## Finding the biaxial strain in the (001) plane that gives Ag3SnP7 (P2_1/m) its wanted mean nearest-neighbour distance

Calculations with r2SCAN in VASP 6.6.1 tell us at which biaxial strain in the (001) plane the mean nearest-neighbour distance of Ag3SnP7 (P2_1/m) equals 2.319 Å within 0.001 Å. The available runs use 0, +1, +2 and +3 %, and nothing lies in between.

The first run, at +2 %, gives 2.322 Å. At this point the value is too high. The next run uses 0 %, because stretching a crystal usually moves its atoms apart, and it gives 2.310 Å. With the target between the results at 0 % and +2 %, the next setting is +1 %. It returns 2.317 Å. No available setting meets the target of 2.319 Å. The neighbouring settings +1 % and +2 % bracket it, yet both miss the tolerance. Of the two, +1 % comes closest at 2.317 Å, and a linear interpolation places the target near +1.4 %.

The table lists each of these runs in turn, from first to last.

```
strain (%)  mean nearest-neighbour distance (Å)
2                                         2.322
0                                         2.310
1                                         2.317
```